A transverse speed of sound of 1.51 km/s, within 0.06 km/s, is looked for among 11 crystals that contain gallium. Candidates are calculated singly with SevenNet-0 in SevenNet. For reference, mean nearest-neighbour distance is listed below for all candidates, taken from calculations made earlier.

| candidate | structure | mean nearest-neighbour distance (Å) |
|---|---|---|
| Sc6Al3Ga2BN12 | P31m | 1.911 |
| MgAl2Ga2CdO8 | Imm2 | 1.973 |
| GaBP2 | R3m | 2.058 |
| ScGa2InO6 | P-3m1 | 2.003 |
| Li3AlGa2SO5 | P1 | 1.995 |
| YGa3O6 | R3 | 1.985 |
| KNaGa2O4 | P-1 | 2.148 |
| MgAlGaSe4 | I-4 | 2.458 |
| Ga2GeSe | I-42d | 2.492 |
| Na2GaCoO4 | P-3m1 | 2.123 |
| MgAlGa3CdO8 | R3m | 1.990 |

The candidates were chosen with the help of a trend seen in earlier results for crystals that contain gallium: where the mean nearest-neighbour distance is larger, the transverse speed of sound is mostly lower.

For MgAlGaSe4, the first candidate, a transverse speed of sound of 2.13 km/s is calculated.

The result is above the target. Ga2GeSe, whose mean nearest-neighbour distance is larger (2.492 Å), is calculated next, and 1.55 km/s is obtained.

The target of 1.51 km/s is met within the tolerance, so this crystal is the one that was looked for.